The aim is to identify which of 9 films with (100) faces has a minimum direct gap of 0.86 eV, within 0.09 eV. The minimum direct gap is calculated for one candidate at a time with PBEsol in Quantum ESPRESSO 7.5.

Values of mean nearest-neighbour distance from earlier calculations are given for all candidates in the following table.

| candidate | crystal structure | film | mean nearest-neighbour distance (Å) |
|---|---|---|---|
| ZrTiO4(100) | I-4m2 | 5.8 Å | 1.89 |
| In5Sb2As3(100) | I-4m2 | 8.9 Å | 2.68 |
| CdAg2SiTe4(100) | I-42m | 12.5 Å | 2.61 |
| Ga3Sb2As(100) | I-4m2 | 4.2 Å | 2.51 |
| BaSrTiO4(100) | I4mm | 9.8 Å | 2.13 |
| Ga3AsP2(100) | Imm2 | 5.8 Å | 2.36 |
| Ca2ZrGeB2P2(100) | – | 8 Å, Zr at the surface | 2.18 |
| AlIn2As3(100) | I-4m2 | 8.4 Å | 2.54 |
| HfO2(100) | rutile | 12.0 Å | 2.02 |

Earlier results for films with (100) faces show that those with a larger mean nearest-neighbour distance mostly have a smaller minimum direct gap. This is used to guide the choice of candidates.

The search begins with HfO2(100), giving 4.17 eV. To bring the value down, the search moved to a larger mean nearest-neighbour distance: CdAg2SiTe4(100), with 2.61 Å, gave 0.88 eV. The target of 0.86 eV is thereby met within the tolerance, and this crystal is identified as the one sought.